Runs with PBEsol in the unnamed plane-wave code determine the biaxial strain in the (001) plane at which Sn (diamond) has a strain normal to the plane of 3.27 %, within 0.30 %. Only the settings -3, -1.5, +1.5 and +3 % are available for this search.

The first run, at +3 %, gives -3.14 %.

So far the result is too low, and a crystal that is stretched in a plane usually gets thinner across it. The next run therefore uses -1.5 % and yields 1.59 %.

A linear estimate from the last two runs puts the target near -3.1 %. The run at -3 %, the closest setting available, gives 3.17 %.

The value falls within the tolerance of the target, which ends the search.